**Screening crystals of three elements for a chosen effective hole mass**

Among 13 crystals of three elements, we are looking for one with an effective hole mass of 0.73 mₑ, within 0.06 mₑ. We compute the effective hole mass for one crystal after another, using HSE06 in VASP 6.6.1. Before any of this, the structures had already been relaxed with PBEsol.

Earlier calculations give us the band gap of every candidate, as listed here:

| candidate | band gap (eV) |
|---|---|
| AgHS (Pmc2_1) | 2.190 |
| CaTiO3 (Amm2) | 3.834 |
| Mg2GeO4 (spinel) | 5.140 |
| Mg3ZnTe4 (Cm) | 2.611 |
| PbTiO3 (Amm2) | 3.036 |
| ZnCd3Te4 (Cm) | 1.702 |
| TiZnN2 (I-42d) | 2.738 |
| MgTiN2 (I-42d) | 3.350 |
| GaBN2 (P3m1) | 4.785 |
| Al3AsP2 (P3m1) | 2.043 |
| ZnCd3S4 (P-43m) | 2.420 |
| Cs2PtCl6 (Fm-3m) | 3.434 |
| Al2AsP (Pmn2_1) | 2.329 |

Earlier results for crystals of three elements show that those with a larger band gap mostly have a larger effective hole mass, and we use this to guide the choice.

First up is Mg2GeO4, with an effective hole mass of 0.92 mₑ. The result exceeds the target. The next choice, GaBN2, has a smaller band gap of 4.785 eV and gives 0.69 mₑ. This result is close enough to 0.73 mₑ, which makes it the crystal we were after.